### Which of the crystals that contain tin has the mean nearest-neighbour distance we want

Here's the question. We have 11 crystals that contain tin. Which one has a mean nearest-neighbour distance of 2.164 Å, within 0.030 Å? We calculate the mean nearest-neighbour distance with MACE-MPA-0+D3(BJ) in MACE, one candidate at a time.

What we know going in is the mean atomic mass of every candidate:

| candidate | structure | mean atomic mass (u) |
|---|---|---|
| ZnSnO3 | Amm2 | 46.42 |
| Sr6SnPbO2 | P4/mmm | 88.36 |
| BaZr2SnO6 | Pmm2 | 53.45 |
| HfSnO4 | P2_12_12 | 60.20 |
| La2ZnSnO6 | Fm-3m | 55.79 |
| Si3GeSn4O16 | Pmm2 | 36.99 |
| SnS2 | Pbcn | 60.94 |
| Cu2ZnSnS4 | I-42m | 54.93 |
| CdGe2SnN4 | Cm | 54.05 |
| ZrSn2Se3S3 | Cm | 73.53 |
| Sc2CdSnO6 | P-6m2 | 41.70 |

For crystals that contain tin, a higher mean atomic mass mostly goes with a larger mean nearest-neighbour distance. That is what earlier results show. So it guides our choice.

Start with SnS2. It comes out at 2.524 Å. That's above the target. We go for a lower mean atomic mass: Sc2CdSnO6, with 41.70 u. Result: 2.062 Å. A linear estimate from the last two results says: mean atomic mass near 45.95 u. The nearest candidate left is ZnSnO3, with 46.42 u. Result: 1.986 Å. The result for ZnSnO3 moved away from the target. That goes against the rule of thumb. So the mean atomic mass isn't all that counts. We keep going. As the result falls short of the target, the next candidate should have a higher mean atomic mass. Cu2ZnSnS4, at 54.93 u, is chosen and yields 2.308 Å. The straight line through the last two results hits the target near 51.12 u in mean atomic mass. Of the crystals left, BaZr2SnO6 is nearest, with 53.45 u. It comes out at 2.180 Å. That is close enough to 2.164 Å. We are done after five runs.